## Setting the mean nearest-neighbour distance of MgSnS2 (P4/nmm) by variation of pressure

At which pressure does the mean nearest-neighbour distance of MgSnS2 (P4/nmm) reach 2.566 Å, within 0.001 Å? This is determined by calculations with r2SCAN+rVV10 in VASP 6.6.1. The available settings are limited to 0, 2, 4 and 6 GPa.

Starting at 0 GPa, a value of 2.581 Å is found. Result so far: too high. It is known that pressure usually brings the atoms closer together. Accordingly, 2 GPa was run next and gave 2.566 Å. The result lies within the tolerance of the target, so the search was ended after two runs.